**A target density of states near the Fermi level among crystals of space group I4_1/amd that contain oxygen**

Which of the 8 crystals of space group I4_1/amd that contain oxygen has a density of states near the Fermi level of 0.788 states/eV per atom, within 0.020 states/eV per atom? We calculate the density of states near the Fermi level of one candidate after another with PBE in VASP 6.6.1. For reference, the table lists the volume per atom of each candidate, taken from earlier calculations.

```
candidate  volume per atom (Å³)
MnFeO2                    10.40
MnZnO2                    10.74
VO2                       11.03
NbO2                      12.01
PdO2                      12.89
NaCeO2                    15.86
BaO2                      25.38
LiTiO2                     8.81
```

Earlier results for crystals of space group I4_1/amd that contain oxygen show that those with a larger volume per atom mostly have a higher density of states near the Fermi level, and we use this to guide the choice of the next candidate. We start with BaO2 and obtain a density of states near the Fermi level of 1.822 states/eV per atom. Since the result is above the target, we turn to a crystal with a smaller volume per atom, namely NaCeO2 (15.86 Å³). It gives 0.785 states/eV per atom. We have therefore found the crystal in question and can stop here.